Matching a required band gap within crystals of space group I-4

Which of 11 crystals of space group I-4 has a band gap of 3.47 eV, within 0.10 eV? Band gap is calculated for one candidate at a time with PBEsol in VASP 6.6.1. Values of the volume per atom, known from earlier calculations, are:

| candidate | volume per atom (Å³) |
|---|---|
| HfZnCu2S4 | 19.24 |
| Li2AlBS4 | 17.13 |
| Hf2TaAlO8 | 10.34 |
| Al4AsP3O16 | 15.92 |
| AlInCu2Se4 | 22.69 |
| NaGa2AgTe4 | 31.68 |
| Li2AlGaTe4 | 29.45 |
| Cu2SiSnP4 | 19.06 |
| Zn2SiGeAs4 | 21.90 |
| RbKTc2O8 | 17.66 |
| GeSnTe4 | 33.78 |

Trend used for selection, valid for crystals of space group I-4: a larger volume per atom usually goes with a smaller band gap, according to earlier results.

Candidate 1: GeSnTe4, result 0.00 eV. Since the value is below the target, Cu2SiSnP4 is chosen for its smaller volume per atom (19.06 Å³). Result: 0.00 eV. Too low. Next candidate with a smaller volume per atom: Hf2TaAlO8 (10.34 Å³), result 3.45 eV. The crystal sought has been found, after three runs.